## On the pressure required for a prescribed lattice parameter c of BN (P6_3/mmc)

The aim is to identify the pressure for which BN (P6_3/mmc) exhibits a lattice parameter c of 6.0063 Å within 0.0100 Å. The calculations employ LDA as implemented in SIESTA. Runs could be performed exclusively at 0, 1, 2 and 3 GPa, and no intermediate settings were considered.

An initial calculation at 0 GPa yields 6.2930 Å. The current value is too high. As pressure usually shortens the lattice parameters, the appropriate next setting is 2 GPa, for which the calculation returned 6.0864 Å. A linear estimate from the last two runs gives about 2.8 GPa. The nearest setting that can be used is 3 GPa, yielding 6.0078 Å. This falls within the tolerance, and the search is accordingly concluded.